**Finding the strain along [1-100] under uniaxial stress that gives NbN (NiAs type) a chosen uniaxial stress**

This section describes how I searched for the strain along [1-100] under uniaxial stress at which the uniaxial stress of NbN (NiAs type) equals 7.28 GPa within 0.80 GPa, with calculations at the PBEsol level in SIESTA. Only -1.5, -0.75, +0.75 and +1.5 % can be used as settings.

Starting at -1.5 %, I obtain -7.89 GPa. I found the value to be too low. As more stretching needs more tensile stress, the next setting to try was -0.75 %, and it gave -3.93 GPa. Drawing a straight line through the two most recent results puts the target at roughly +1.37 %. The nearest setting I can use is +1.5 %. It gives 7.61 GPa. This falls within the tolerance, which ends the search after three runs.

I summarize every run from this section in the following table, in the order in which it was made.

```
strain (%),uniaxial stress (GPa)
-1.5,-7.89
-0.75,-3.93
1.5,7.61
```